## Li2PtH6 (Fm-3m): the biaxial strain in the (001) plane that gives the wanted minimum direct gap

For Li2PtH6 (Fm-3m), the biaxial strain in the (001) plane giving a minimum direct gap of 4.41 eV (within 0.01 eV) is determined by a series of optB88-vdW runs in CP2K. No settings other than 0, +1.2, +2.4 and +3.6 % were considered in the runs.

The first calculation, at +1.2 %, results in 4.45 eV. With the value too high and only one run available, the direction is unknown. A second run is therefore made at +2.4 %, giving 4.41 eV. The target of 4.41 eV is met within the tolerance, and the search is stopped.